So here's the problem: of 9 crystals that contain strontium, which one has an electronic permittivity of 4.187, to within 0.070? We'll compute the electronic permittivity one candidate at a time, with r2SCAN+D4 in the unnamed code.

The table below lists the minimum direct gap for every candidate, taken from earlier calculations.

```
candidate,structure,minimum direct gap (eV)
SrSiO3,cubic perovskite,4.6
SrCa2O3,Immm,3.4
SrCu2O2,I4_1/amd,2.1
BaSrCu2S2F2,P4mm,2.0
SrZn2O3,Immm,2.6
SrBiIO2,Cmcm,3.8
SrMg2O3,Immm,4.1
SrO,rock salt,3.9
BaSrO4,Cmmm,3.1
```

The choice is guided by earlier results for crystals that contain strontium, in which a larger minimum direct gap mostly came with a lower electronic permittivity.

1. Let's begin with SrO. Its electronic permittivity is 3.519.
2. The result is below the target, so we pick a crystal with a smaller minimum direct gap, namely BaSrO4 at 3.1 eV, and get 3.245.
3. The rule of thumb doesn't hold for BaSrO4: the result got further from the target, so other things matter besides the minimum direct gap. We're under the target, so the next candidate should have a smaller minimum direct gap. SrCu2O2 has 2.1 eV, and it comes out at 5.588.
4. Using a straight line through the two latest results, we'd want a minimum direct gap of about 2.7 eV. Among those left, SrZn2O3 is nearest at 2.6 eV, and its result is 4.139.

So this crystal is the match, and the search ends after four runs.